Here we search for one setting. What share of Ca replaced by Cd brings the shear modulus of CaF2 (fluorite) to 31.1 GPa? We accept any result within 0.8 GPa. The runs use UPET with PET-OMAD-S. Keep in mind that we cannot pick any setting we like. Runs exist for 0, 25, 50, 75 and 100 % and nothing else.

We begin with a run at 50 %. It returns 34.0 GPa. The value is above the target. With a single point we cannot yet see the direction. We try 0 %. The result is 43.4 GPa. From a straight line through the last two results, we expect the target near 65 %. The nearest setting on offer is 75 %. There we get 31.0 GPa. That is within the tolerance, so the search ends.